The search covers 14 crystals that contain strontium. Sought: an elastic constant C11 of 256.83 GPa within 10.00 GPa, calculated with MACE-MPA-0 in MACE, one candidate per run. Candidates and their formation energy from prior calculations:

| candidate | structure | formation energy (eV/atom) |
|---|---|---|
| SrRuO3 | cubic perovskite | -1.8897 |
| SrNbSeO2 | P4/mmm | -2.1571 |
| SrPbO3 | cubic perovskite | -1.7689 |
| Sr2HgOsO6 | Fm-3m | -1.6838 |
| SrZrAl2O6 | P4/mmm | -3.0416 |
| SrLi3AuSb2 | R3m | -0.7187 |
| SrMgTe2 | P4/mmm | -1.1867 |
| SrCuN | P6_3/mmc | -0.0798 |
| SrCeH6 | R-3m | -0.5236 |
| BaSrTa2O6 | P4/mmm | -3.0050 |
| Sr2TaAlO6 | P4/mmm | -3.1739 |
| SrCaSb | I4/mmm | -0.9162 |
| Sr2TiIrS6 | I4/m | -1.1554 |
| Sr2RuGeO6 | I4/m | -2.0976 |

Among crystals that contain strontium, those with a higher formation energy have mostly had a lower elastic constant C11 in earlier results. The choice follows this trend.

1. For SrCuN, calculated first, the result is 137.78 GPa.
2. Being below the target, this result points to a crystal with a lower formation energy. SrMgTe2, whose formation energy is -1.1867 eV/atom, gives 69.97 GPa.
3. Against the rule of thumb, SrMgTe2 lands further from the target. The formation energy alone does not decide the result. A lower formation energy should raise the result. Candidate SrZrAl2O6 (-3.0416 eV/atom) gives 319.28 GPa.
4. The result is too high. The next candidate is SrNbSeO2, with a higher formation energy of -2.1571 eV/atom. It gives 251.23 GPa.

This crystal meets the target within tolerance, found after four runs. End of search.